### A scan over the biaxial strain in its plane to reach a wanted electron affinity for Ga5InTe6 (single layer)

The question here is at which biaxial strain in its plane the electron affinity of Ga5InTe6 (single layer) reaches 3.803 eV, within 0.010 eV. We answer it with PBEsol calculations in GPAW 26.7.0. Runs can be done at -2.4, -1.2, 0, +1.2 and +2.4 %, but not at any setting in between or beyond.

We start at +1.2 % and get 3.665 eV. We are below the target, and with only one run we cannot say which way to go. Trying -1.2 % gives 3.539 eV.

From a straight line through the two latest results, the target should be reached at about +3.8 %. Running at +2.4 %, the nearest option, gives 3.797 eV. That is close enough to the target of 3.803 eV, so the search ends after three runs.